Calculations with LDA in the unnamed plane-wave code are used to determine the shear strain ε_xy at which the minimum direct gap of GaP (zinc blende) comes to 1.77 eV, within a tolerance of 0.01 eV. For this question we are restricted to runs at 0, +0.29, +0.57, +0.86, +1.14, +1.43, +1.71 and +2 %.

At 0 %, the initial run gives a value of 1.88 eV.

The first run already used a setting at one end of the available range, and its value came out too high. Only settings on one side of it are therefore left to try, so the search moves on to +0.29 %, which gives 1.86 eV.

A linear estimate from the last two runs places the target at roughly +1.60 %, so the next run is at the nearest available setting, +1.71 %. It gives 1.69 eV.

From the last two points, a straight line hits the target at about +1.04 %. Running at +1.14 %, as close as the settings allow, yields 1.76 eV.

That is within the tolerance around the target of 1.77 eV, which brings the search to an end.